For ZrWSe5 (I4mm), I want to know at which pressure the density equals 6.2 g/cm³ to within 0.1 g/cm³. I run VASP 6.6.1 with PBE at a series of settings to find out. I have set up calculations at 0, 1.5, 3 and 6 GPa only. Settings between these values are not possible.

I started at 0 GPa, which gives 3.8 g/cm³. The value so far was too low. Since pressure raises the density, I moved to 3 GPa, on the side this points to, and obtained 4.2 g/cm³. The result is still short of the target, so I went further, to 6 GPa. The result there is 6.2 g/cm³. That is close enough to the target of 6.2 g/cm³, and the search ends here.

Below is the full list of my runs up to this point, given in the order I ran them.

```
pressure (GPa),density (g/cm³)
0,3.8
3,4.2
6,6.2
```